Adjusting the biaxial strain in its plane to reach a target film height in WS2 (single layer)

Here we search for the biaxial strain in its plane that gives WS2 (single layer) a film height of 3.11 Å, to within 0.01 Å. The calculations are done with PBE, using SIESTA. It helps to know from the start that runs are possible only at 0, +1.2, +2.4 and +4.8 % and at no setting in between.

As a starting point we choose 0 %, and the calculation gives 3.16 Å. With +2.4 %, the next run gives 3.11 Å. We chose this setting because the first run, made at one end of the range, gave a value that was too high, which leaves only the settings on one side. That result lies within the tolerance, and we can stop here. The search took two runs.